We want the pressure at which the volume per atom of ScAlO3 (R-3c) reaches 9.002 Å³, within 0.040 Å³. r2SCAN calculations in the unnamed code answer this. We can run the calculation only at 0, 5, 10, 15 and 20 GPa.

At 0 GPa the calculation gives 9.416 Å³. Physics points the way here: pressure lowers the volume per atom. With the value too high, we pick 10 GPa. The result is 9.015 Å³. The result is within the tolerance, so no further run is needed.